# Picking out one of the crystals of space group Pca2_1 by its band gap

Which of 10 crystals of space group Pca2_1 has a band gap of 4.3 eV, within 0.2 eV? We calculate the band gap with PBEsol in the unnamed code, one candidate at a time.

The table lists the formation energy of every candidate, taken from earlier calculations.

```
candidate  formation energy (eV/atom)
PdSeS                          -0.304
HfS2                           -1.509
HfO2                           -3.546
HfSe2                          -1.171
ZnAlNO                         -1.523
NiBiP                          -0.154
NiAsP                          -0.378
TiS2                           -1.224
ZrS2                           -1.546
ZrO2                           -3.507
```

For crystals of space group Pca2_1, earlier results link a higher formation energy to a smaller band gap in most cases. We let this steer the search. The first candidate is ZnAlNO. It gives 2.2 eV. Too low. A lower formation energy should help, so we try ZrO2 (-3.507 eV/atom) and get 3.9 eV. That is too low, so we turn to a crystal with a lower formation energy: HfO2, with -3.546 eV/atom. It gives 4.3 eV. HfO2 meets the target with 4.3 eV, after three runs.